We searched for the pressure at which the lattice parameter c of Y2InCu3O6 (C2/m) equals 6.024 Å to within 0.005 Å. All runs used PET-MAD-S 1.6+D3(BJ) as implemented in UPET 0.3.1. Calculations are available only at 0, 4, 8 and 12 GPa.

At 0 GPa, the first calculation gave 6.038 Å.

So far the result is too high. It is known that pressure usually shortens the lattice parameters. The search therefore moves to 4 GPa. There the value is 6.011 Å.

The search ends without a suitable setting. The neighbouring settings 0 GPa and 4 GPa bracket the target of 6.024 Å. Both results lie outside the tolerance. The nearer result is 6.011 Å, obtained at 4 GPa. Linear interpolation places the target at about 2.1 GPa.